At which pressure does the change in volume per atom of Ba2TaBiO6 (R-3) reach -9.1 %, within 0.4 %? Calculations with PET-MAD-S 1.6 in UPET answer this. We can run at 5, 10, 15 and 20 GPa and at no other setting.

Starting at 10 GPa, we obtain -6.5 %.

This exceeds the target, but a single run cannot show the direction. At 15 GPa, the second run yields -9.1 %.

That matches -9.1 % within tolerance, so the search stops here, after two runs.